Which of 13 crystals that contain tantalum reaches an effective electron mass of 0.24 mₑ, within 0.06 mₑ? We answer this with PBEsol in VASP 6.6.1, calculating one candidate at a time.

The following table lists the band gap for each candidate, taken from earlier calculations.

```
candidate,structure,band gap (eV)
TaNbGa2O8,I-42d,2.091
TaNbO4F2,Pmmm,1.147
TaAsO4,P-4m2,0.752
LaTa2AgO7,I-4m2,1.148
TaN,I4_1md,0.542
Y4TaNb2SbO16,C2,3.262
KLiTa2S6,R3,0.608
Sr2TaInO6,I4/m,4.171
Sr5Ta2Nb2O15,P-3m1,3.047
Mg4Ta2Se9,P-3c1,0.437
Ba3TaGa3Si2O14,P321,3.799
LiTaSiO5,C2/c,3.789
LuTa2InO8,P2,3.543
```

This trend holds for crystals that contain tantalum in earlier results: as the band gap gets larger, the effective electron mass mostly gets larger. It guides which candidate comes next.

The search begins with Sr2TaInO6, which gives 0.58 mₑ. The result exceeds the target. We pick LuTa2InO8, with a smaller band gap of 3.543 eV, and obtain 1.98 mₑ. The rule of thumb fails for LuTa2InO8, whose result moves away from the target. Other factors besides the band gap matter. To bring the value down, the next candidate is TaN, with a smaller band gap of 0.542 eV. It gives 0.44 mₑ. Too high, so we choose Mg4Ta2Se9, whose band gap is smaller at 0.437 eV. Its result is 0.26 mₑ. The result falls within the tolerance of the target, so this crystal is the one sought, found after four runs.